## Selecting crystals of space group Pbam that contain carbon by net spin moment per atom

The net spin moment per atom of 11 crystals of space group Pbam that contain carbon is calculated one by one with PBE+U in VASP 6.6.1 until one comes to 1.043 μB within 0.100 μB.

Known volume per atom of the candidates, from earlier calculations:

```
candidate  volume per atom (Å³)
Eu4BC4                    21.51
EuB2C                     12.06
GdTiB3C                   10.27
EuFeC4                    10.61
Gd4B2C3                   18.22
GdCrB3C                    9.56
GdRuC4                    10.91
GdIrC4                    13.70
EuReC4                    11.10
EuMoC4                    12.17
GdWC4                     11.03
```

Within crystals of space group Pbam that contain carbon, earlier data link a larger volume per atom with a larger net spin moment per atom in most cases. This guides the choice, and the rule is not applied beyond crystals of space group Pbam that contain carbon.

Starting with Gd4B2C3, the calculated net spin moment per atom is 3.280 μB.

This is too high, so a crystal with a smaller volume per atom is next: GdWC4, with 11.03 Å³. It gives 1.219 μB.

A linear estimate through the last two points gives a volume per atom of about 10.42 Å³, so GdTiB3C, at 10.27 Å³, is next. It yields 0.000 μB.

The last two results, joined by a straight line, point to a volume per atom of about 10.92 Å³. Of the remaining crystals, GdRuC4 (10.91 Å³) is nearest, with 1.178 μB.

The next candidate, EuFeC4, has a smaller volume per atom of 10.61 Å³ and gives 0.814 μB.

The search did not find the wanted crystal. Its volume per atom should fall between 10.61 Å³ and 10.91 Å³, going by the rule followed and the results from five runs. No candidate left untried lies in that interval. The closest result was for GdRuC4, with 1.178 μB.